At which biaxial strain in the (100) plane does the band gap of AlWO4 (C2/m) come to 1.277 eV, within 0.005 eV? This is answered with calculations in VASP, using r2SCAN-L. The geometries come from an earlier relaxation with HSE06, a separate method. The available settings are limited to 0, +1, +2 and +3 %.

The first run is at +3 %. It gives 1.196 eV.

The first run was made at a setting at one end of the range, and its value was too low, so only settings on one side remain. The next run therefore uses +2 %, which gives 1.240 eV.

A linear estimate from the last two runs puts the target near +1.2 %. The closest setting that can be used is +1 %. The run there gives 1.280 eV.

This is within the tolerance of the target. The search stops here.